# Selecting from crystals of four elements on the basis of maximum zone-centre phonon frequency without LO shift

Here 14 crystals of four elements are searched for a maximum zone-centre phonon frequency without LO shift of 618.48 cm⁻¹, within 20.00 cm⁻¹, with one candidate at a time calculated by PET-OMat-S in UPET. For each candidate, earlier calculations give the mean nearest-neighbour distance shown in the table.

```
candidate            mean nearest-neighbour distance (Å)
FeNiPdPt (Cmmm)                                     2.60
VW4Si7Ge3 (Cm)                                      2.60
TaNbSiC (R3m)                                       2.33
MgCd5Te3Se3 (P3m1)                                  2.73
Cd2PbSe2S (Imm2)                                    2.66
Al5GaAs3N3 (P3m1)                                   2.10
Ga2Au2Te3Se (Fmm2)                                  2.54
CuAgAs2Se2 (Pmn2_1)                                 2.45
Zr2Hf3CN4 (R3m)                                     2.28
Be2GeSnAs4 (I-4)                                    2.34
Ti2IrRuSi4 (Pm)                                     2.42
HfTiAl3C4 (P-6m2)                                   2.08
Ti2Nb3VN6 (Cm)                                      2.10
AlInB4N6 (P3m1)                                     1.63
```

The choice is guided by earlier results for crystals of four elements: in these, a larger mean nearest-neighbour distance mostly comes with a lower maximum zone-centre phonon frequency without LO shift.

To begin with, Al5GaAs3N3 is calculated and yields 646.95 cm⁻¹. That is too high, so a crystal with a larger mean nearest-neighbour distance comes next: Zr2Hf3CN4, whose mean nearest-neighbour distance is 2.28 Å. It gives 606.66 cm⁻¹. The crystal thus meets the target within the tolerance, and the search ended.